# Finding the biaxial strain in the (010) plane that gives ZrTiSi4 (Pmmn) a chosen volume per atom

What biaxial strain in the (010) plane brings the volume per atom of ZrTiSi4 (Pmmn) to 15.96 Å³? We accept anything within 0.04 Å³ and find it with r2SCAN calculations in VASP 6.6.1. Keep in mind that runs are possible only at 0, +1, +2 and +3 %, and at no other setting.

The first run is at 0 %, and it gives 15.49 Å³.

The value so far is too low. We know that stretching a crystal usually gives it more volume, so the next setting should be on the side this points to. That is +1 %, and it gives 15.72 Å³.

The linear estimate from the last two runs is about +2.0 %. We take +2 %, the nearest setting we have, which gives 15.95 Å³.

This result is close enough to the target of 15.96 Å³, which ends the search.